Which of the crystals that contain tellurium had the wanted band gap

To find which of 13 crystals that contain tellurium reached a band gap of 2.0 eV, within 0.1 eV, candidates were calculated singly with PBE0@PBE in GPAW. The calculations started from structures that had already been relaxed with PBE.

For each candidate, the mean atomic mass was known beforehand:

```
candidate           mean atomic mass (u)
BeCd3Te2Se2 (P3m1)                    95
Cs4Te5Se (Cm)                        125
LaAgTeSe (P2_1/c)                    113
SnPb2Te4 (Ama2)                      149
Mg3TeSeS (P3m1)                       52
Pb4AsTe2Br (P-1)                     155
BeTe (zinc blende)                    68
Zn8Te3Se3S2 (Pm)                      75
Pb5TeS4 (P-1)                        129
CaMgTeSe (R3m)                        68
Pb6Te2SeS3 (P2/m)                    139
Cd4TeS3 (Amm2)                        84
Pb4AsTe2Br (Cm)                      155
```

The choice of candidates drew on a pattern seen earlier in crystals that contain tellurium: where the mean atomic mass was higher, the band gap was mostly smaller. First came Cs4Te5Se, and its band gap turned out to be 1.7 eV. That was too low, so the next candidate had a lower mean atomic mass: LaAgTeSe, with 113 u. It gave 2.0 eV. That was close enough to 2.0 eV, so this crystal was the one the search had been looking for. It took two runs.